**Ionisation energy across films with (101) faces**

The question is which of 12 films with (101) faces has an ionisation energy of 4.582 eV, within 0.090 eV. I calculated the ionisation energy for one candidate at a time, with PBEsol in the unnamed code.

Earlier calculations give the band gap of each candidate. Here they are:

| candidate | crystal structure | film | band gap (eV) |
|---|---|---|---|
| LaNbO4(101) | I4_1/a | 14.6 Å | 4.0 |
| SrAlGaSe4(101) | P4/nbm | 7.2 Å | 1.9 |
| Zr5Se2O8(101) | – | 15 Å, Se at the surface | 1.3 |
| SrCu2S2(101) | I4/mmm | 10.7 Å | 0.7 |
| CaMoO4(101) | I4_1/a | 14.2 Å | 3.5 |
| Sr3Al2O6(101) | I4/mmm | 3.7 Å | 2.7 |
| Bi2TeO2(101) | I4/mmm | 3.8 Å | 1.0 |
| Ge3S2O4(101) | – | 7 Å, S at the surface | 1.0 |
| TeO2(101) | P4_12_12 | 8.1 Å | 2.3 |
| GeO2(101) | rutile | 7.3 Å | 2.3 |
| HfO2(101) | P4_2/nmc | 5.8 Å | 4.2 |
| Si2Sn(101) | I4_1/amd | 12.0 Å, H-capped | 0.5 |

For films with (101) faces, earlier results link the two properties. Those with a larger band gap mostly have a higher ionisation energy. I picked candidates on that basis.

The search began with SrCu2S2(101). That gives 4.476 eV.

Too low, so I picked Bi2TeO2(101), whose band gap is larger at 1.0 eV. Its result is 4.621 eV.

With 4.621 eV, Bi2TeO2(101) is within the tolerance. The search ended after two runs.